Which biaxial strain in the (0001) plane gives Al2Ga6AsP7 (P3m1) an effective electron mass of 0.191 mₑ, within 0.002 mₑ? To find out, we calculate the effective electron mass with r2SCAN in VASP at several settings. Only the settings 0, +0.75, +1.5 and +2.25 % are open to calculation, and no values in between can be tried.

The first run, at 0 %, gives 0.299 mₑ. An extreme setting was used first, and it produced a value above what we want. The search can only go one way from there. The next run, with +1.5 %, gives 0.192 mₑ. That is close enough to the target of 0.191 mₑ, so we stop.